# Which share of F replaced by H gives MgF2 (rutile) the wanted volume per atom

To find the share of F replaced by H that gives MgF2 (rutile) a volume per atom of 10.33 Å³ within 0.04 Å³, I ran PBEsol calculations in VASP 6.6.1. Runs are possible only at 0, 37.5, 62.5, 75 and 100 %.

Starting at 37.5 % gives 10.65 Å³. Since the result is too high and a single run shows no direction, I ran 62.5 % next. It gives 10.44 Å³. The linear estimate from the last two runs is about 76 %. The closest setting available is 75 %, giving 10.31 Å³. At 75 % the result, 10.31 Å³, meets the target of 10.33 Å³. That took three runs.